# Searching over biaxial strain in the (001) plane for a target band gap in RbHO (Cmcm)

Here we search for one setting. What biaxial strain in the (001) plane brings the band gap of RbHO (Cmcm) to 2.83 eV? We accept any result within 0.01 eV. The runs use GPAW with PW91. The crystal structures were relaxed beforehand, with PBE. The available settings are -2, -1, 0, +1 and +2 %. No values in between can be computed here.

Our starting point is 0 %. There the value is 2.94 eV. The result lies above the target. One run gives no direction, so we test -1 %. That gives 2.99 eV. A linear estimate from the last two runs puts the target near +2.2 %. We take the closest setting we have, +2 %. The result is 2.84 eV. This is close enough to the target of 2.83 eV. We stop here.